Finding the strain along [010] under uniaxial stress that gives Al5GaSb3P3 (Cm) a target transverse strain

The target is a transverse strain of -0.518 % for Al5GaSb3P3 (Cm), within 0.050 %. We calculate with PET-OMat-S in UPET 0.3.1 to locate the strain along [010] under uniaxial stress that gives it. Runs are available at -2, -1, +1 and +2 % and at no other setting.

Our first run uses +1 % and returns -0.253 %. The value so far is too high. Since a crystal that is stretched in one direction usually shrinks across it, the search moves to +2 %, which gives -0.508 %. The value is close enough to the target, so the search concludes after two runs.